At which pressure does the density of AlP (zinc blende) come to 2.386 g/cm³, within 0.007 g/cm³? We settle this by calculations with PBEsol in GPAW 26.7.0. Calculations are available only at the following settings: 0, 1.5, 3 and 6 GPa.

A first calculation at 3 GPa yields 2.421 g/cm³. The value so far is too high. Since pressure raises the density, the next setting to try is 0 GPa, which gives 2.344 g/cm³.

The last two runs, joined by a straight line, suggest about 1.6 GPa. We therefore try 1.5 GPa, the nearest available setting, which gives 2.383 g/cm³. With that, the target is met within the tolerance, and the search ends.

Each run mentioned above appears in the table that follows, listed in the sequence in which it was made.

| pressure (GPa) | density (g/cm³) |
|---|---|
| 3 | 2.421 |
| 0 | 2.344 |
| 1.5 | 2.383 |